Which of 13 crystals of three elements has a band gap of 5.4 eV, within 0.3 eV? The search answers this by calculating one candidate at a time with DD-r2SCANH in VASP 6.6.1. Before these calculations, all structures were relaxed with r2SCAN.

The mean atomic mass is known for all candidates. The table lists it.

```
candidate     structure  mean atomic mass (u)
ZrAlAu     half-Heusler                   105
SrCaO2           P4/mmm                    40
CaMg3C8            Immm                    17
TiSi3O8            Cmmm                    22
Si2GeO6              C2                    25
NaBeAs         P6_3/mmc                    36
TaTlPt     half-Heusler                   193
BaSr2O3            Cmcm                    60
AlAuS2             R-3m                    72
Lu2Si2O7           C2/m                    47
ZnCN2              R-3m                    26
MgCdO2              R3m                    42
ScAuS2             R-3m                    77
```

The choice of candidates is guided by earlier results. For crystals of three elements, those with a higher mean atomic mass mostly have a smaller band gap. Candidate 1 is SrCaO2, with a band gap of 6.3 eV. The result is too high. So the search turns to a higher mean atomic mass. The choice is BaSr2O3, at 60 u. Its result is 5.2 eV. The target of 5.4 eV is reached within the tolerance. This crystal is the answer, found after two runs.